Calculations with PBEsol in Quantum ESPRESSO are made one candidate at a time to find which of 11 films with (11-20) faces that contain nitrogen has a band gap of 0.75 eV, within 0.05 eV. For each candidate, the mean nearest-neighbour distance from previous calculations is given in the table below.

```
candidate           crystal structure                   film  mean nearest-neighbour distance (Å)
VMoN2(11-20)                    P-6m2                  5.7 Å                                 1.98
Zr2Ti2C3N(11-20)                 R-3m                  7.9 Å                                 2.13
CdSiN2(11-20)                     R3m                  6.3 Å                                 1.81
GaInSbN(11-20)                    R3m                  5.8 Å                                 2.13
Li3N(11-20)                    P6/mmm                 12.6 Å                                 1.95
ScAlInN3(11-20)                  P3m1                  6.2 Å                                 2.01
InN(11-20)                   wurtzite                 10.6 Å                                 2.11
Ga2In2AsPN2(11-20)                  –  7 Å, P at the surface                                 2.15
ScAlN2(11-20)                    R-3m                  6.0 Å                                 1.97
GaAl3N4(11-20)                   P3m1                  4.7 Å                                 1.84
GaInAsN(11-20)                   P3m1                  7.5 Å                                 2.07
```

The choice of candidates follows a trend seen in earlier results for films with (11-20) faces that contain nitrogen, where a larger mean nearest-neighbour distance mostly goes with a smaller band gap. First, InN(11-20) is calculated. Its band gap is 0.34 eV. This is below the target, so the next candidate has a smaller mean nearest-neighbour distance: ScAlInN3(11-20), with a mean nearest-neighbour distance of 2.01 Å. It gives 0.33 eV. Contrary to expectation, ScAlInN3(11-20) gave a result further from the target, so the mean nearest-neighbour distance is not the sole determinant. The search proceeds. With the result too low, the search turns to a smaller mean nearest-neighbour distance. Li3N(11-20), with 1.95 Å, gives 0.74 eV. The target of 0.75 eV is met by Li3N(11-20), at 0.74 eV. The search took three runs.